This search examines 16 lead-doped crystals for a change in volume per atom of -0.6 %, with a tolerance of 0.1 %. Each candidate is calculated individually with rVV10, using the unnamed plane-wave code. The distance to the site's neighbours of each candidate is known from earlier calculations and is listed below.

```
candidate    crystal structure                      defect  mean distance to neighbours (Å)
Sb2S3                     Pnma  Pb-doped, cell of 40 atoms                             2.88
GeBiTe3                  P-31m  Pb-doped, cell of 30 atoms                             3.27
SiBi4Te7                 P-3m1  Pb-doped, cell of 48 atoms                             3.27
Bi3SbTe5Se                  Cm  Pb-doped, cell of 40 atoms                             3.23
GeBi2Sb2Se7               P3m1  Pb-doped, cell of 36 atoms                             3.08
GaTlSeS                  P-6m2  Pb-doped, cell of 32 atoms                             3.02
GaIn3Se3S                 P3m1  Pb-doped, cell of 32 atoms                             2.89
HfIn2Se3                P2_1/m  Pb-doped, cell of 24 atoms                             3.26
Ga3InTeS3                 P3m1  Pb-doped, cell of 32 atoms                             2.98
InSe                       R3m  Pb-doped, cell of 28 atoms                             2.99
Hf2SnSe3S3                P3m1  Pb-doped, cell of 36 atoms                             2.73
GeSb2Te2Se2                R3m  Pb-doped, cell of 28 atoms                             3.06
TaMnTe2Se2               P-6m2  Pb-doped, cell of 24 atoms                             3.04
Sb2TeSe2                   R3m  Pb-doped, cell of 35 atoms                             3.09
Sb2Te2Se                  R-3m  Pb-doped, cell of 35 atoms                             3.16
Bi2Sb2Te5S                  Cm  Pb-doped, cell of 30 atoms                             3.25
```

Since earlier results for lead-doped crystals show a smaller change in volume per atom mostly where the distance to the site's neighbours is larger, the candidates are chosen with this in view.

The search begins with Pb-doped Sb2S3, which gives 0.1 %.

This is too high, so a crystal with a larger distance to the site's neighbours is taken next. The choice is Pb-doped Ga3InTeS3, with a distance to the site's neighbours of 2.98 Å, and it gives 2.6 %.

With Pb-doped Ga3InTeS3, the result moves in the opposite direction to that suggested by the rule of thumb. The distance to the site's neighbours is clearly not all that counts, and the search continues with the remaining candidates. Since the result is too high, the search moves to a larger distance to the site's neighbours. The candidate Pb-doped GeBiTe3, whose distance to the site's neighbours is 3.27 Å, gives -0.6 %.

This result matches the target within the tolerance, so the crystal is the one being looked for. The search required three runs.